This part of the data set records a search for the biaxial strain in the (100) plane that brings the volume per atom of TiTa (P4/nmm) to 18.085 Å³, to within 0.030 Å³, using calculations with EAM in LAMMPS. Calculations in this data set can be run only at -3, -1.5, 0, +1.5 and +3 %, and no intermediate settings are available.

Starting at +3 %, the value obtained is 18.209 Å³.

The result up to here was too high. Given that stretching a crystal usually gives it more volume, the appropriate next setting was +1.5 %, and it gave 18.081 Å³.

With this the search was complete, since the result is within the tolerance.

If the runs are interpolated, exactly 18.085 Å³ is expected at about +1.55 %.